# Zn4CdSe2S3 (R3m): setting the mean nearest-neighbour distance by changing the share of S replaced by Te

For Zn4CdSe2S3 (R3m), the share of S replaced by Te is changed until the mean nearest-neighbour distance is 2.42 Å, within 0.01 Å. All runs are done with LDA in VASP 6.6.1. Only the values 0, 16.7, 50, 83.3 and 100 % can be sampled in the calculations.

The starting point is 0 %. It gives 2.35 Å. Run one used the outermost setting, and the value came out too low. The remaining settings are all on one side. The search moved to 50 %. This run gave 2.41 Å. This meets the target of 2.42 Å within the tolerance. The search ends.